The runs below search for the pressure that gives ZnCd2SeS2 (P3m1) a band gap of 1.187 eV, allowing 0.005 eV either way. They were done with G0W0@LDA in ABINIT. Before these calculations, all structures were relaxed with a different method, PBEsol. Calculations exist at 0, 1.5, 3, 4.5 and 6 GPa. Settings in between were not run.

The search starts at 1.5 GPa, where the result is 1.165 eV. That is too low, but one result alone does not tell which way to move. So the next run is at 0 GPa, which gives 1.135 eV.

A linear estimate from the last two runs gives about 2.6 GPa. The next run is therefore at 3 GPa, the nearest available setting, and the result is 1.190 eV. That lies close enough to the target of 1.187 eV, so no further runs are needed.